The task is to find the strain along [11-20] under uniaxial stress that gives Zr2HfN3 (P-3m1) a uniaxial stress of -9.1 GPa, to within 0.9 GPa. The uniaxial stress is calculated with r2SCAN in VASP 6.6.1. The settings open to calculation are -2.4, -1.2, +1.2 and +2.4 %.

We begin at +1.2 %. The result is 4.3 GPa. At this stage the value is too high. Because more stretching needs more tensile stress, the search moves to -1.2 %. The result is -4.2 GPa.

The last two runs define a straight line. It meets the target at roughly -2.6 %, so the next run is at -2.4 %. The value is -8.7 GPa. This meets the target of -9.1 GPa within the tolerance. The search stops after three runs.